The aim was to find the shear strain between [001] and [110] for which the band gap of CdS (zinc blende) equals 1.38 eV within 0.01 eV. All runs used r2SCAN in the unnamed code. Calculations are available only at the following settings: 0, +2.25, +4.5 and +6.75 %.

An initial calculation at +4.5 % yields 1.44 eV.

As the result lies above the target and a single run does not indicate which way to proceed, we tried +2.25 %, which gives 1.50 eV.

A straight line through the last two runs reaches the target at about +6.8 %. The nearest available setting, +6.75 %, gives 1.38 eV.

With the target of 1.38 eV reproduced within the tolerance, the search is complete.